We wanted to find the biaxial strain in the (10-10) plane at which the minimum direct gap of BaGe3SnO9 (P-6c2) came to 2.711 eV, within 0.020 eV, and answered this with PBEsol calculations in Quantum ESPRESSO. Calculations were limited to the settings 0, +1.2, +2.4 and +3.6 %.

At 0 %, the first calculation gave 3.046 eV. With the first run at the end of the available range and its result too high, every remaining candidate lay on one side. We took +1.2 % next and obtained 2.954 eV. Drawing a straight line through the last two results, we estimated the target at about +4.4 %. We ran at +3.6 %, the nearest available setting, and obtained 2.708 eV. The value was within the tolerance of the target, which ended the search.